### Finding the biaxial strain in the (100) plane that gives Na4Au2SbAs (Amm2) a chosen in-plane stress

The aim is to find the biaxial strain in the (100) plane at which Na4Au2SbAs (Amm2) has an in-plane stress of 0.323 GPa, within 0.080 GPa. The runs use PET-OMAD-S in UPET. The possible settings are -1.5, -0.75, +0.75 and +1.5 %. Values between them were not calculated.

The first run, at -0.75 %, gives -0.441 GPa. The last result was too low. In general, more stretching needs more tensile stress. This led to +1.5 % as the next setting, with a result of 0.740 GPa. The last two runs define a straight line. It meets the target at about +0.71 %. The next run is at +0.75 %, the nearest setting. The result is 0.365 GPa. The value is within the tolerance of the target, so the search stopped.

Each run described above is listed below. The rows follow the order of the runs.

```
strain (%)  in-plane stress (GPa)
-0.75                      -0.441
1.5                         0.740
0.75                        0.365
```